Calculations with r2SCAN in the unnamed plane-wave code are used to find which of 11 crystals that contain silicon has an effective hole mass of 2.1 mₑ to within 0.1 mₑ, treating one candidate at a time.

The minimum direct gap of each candidate is known from earlier calculations and is listed below.

```
candidate,minimum direct gap (eV)
Zn2SiGeAs4 (I-4),1.08
Si3N4 (P31c),5.40
Ba2SiGeN4 (I-4),3.03
Lu2Si3N4O3 (P-42_1m),3.79
BeCu2SiSeS3 (Cm),1.73
CaCdSi2O6 (C2/c),4.56
Si7PbC8 (Pm),1.31
SiGeO4 (C222_1),5.20
CdCuAgSiTe4 (I-4),0.62
TiSiO4 (C2),4.16
NaCdAgSiS4 (I-4),2.26
```

Among crystals that contain silicon, earlier results indicate that a larger minimum direct gap mostly goes with a larger effective hole mass. The search uses this as a guide. Beginning with Lu2Si3N4O3, the calculation yields an effective hole mass of 1.5 mₑ. This is below the target, so a crystal with a larger minimum direct gap is taken next. The choice is SiGeO4, whose minimum direct gap is 5.20 eV, and it gives 2.6 mₑ. A straight line through the last two results puts the target at a minimum direct gap of about 4.56 eV. Of the remaining candidates, CaCdSi2O6 comes closest (4.56 eV), and it gives 2.2 mₑ. The crystal thus meets the target of 2.1 mₑ, and the search concludes.